**Selecting the biaxial strain in its plane for a given film height in In2TeSe (single layer)**

At which biaxial strain in its plane does the film height of In2TeSe (single layer) come to 5.611 Å, within a tolerance of 0.010 Å? Calculations with SevenNet-0, carried out in SevenNet, are used to answer this. Runs were possible at -3, -1.5, 0, +1.5 and +3 % only, and the discussion below is confined to these settings.

A first run is made at -3 %, yielding 5.643 Å. An extreme setting was chosen for the first run, and the result exceeds the target. Consequently the search is confined to one side of the range. The next run, at 0 %, returns 5.498 Å. With the target bracketed by the runs at -3 % and 0 %, the next setting, -1.5 %, is taken from between them. It yields 5.571 Å. Although the target of 5.611 Å falls between the results obtained for -3 % and -1.5 %, which are neighbouring settings, neither result lies within the tolerance. Of the two, -3 % comes closest, giving 5.643 Å. A straight line drawn between the two results would meet the target at roughly -2.3 %.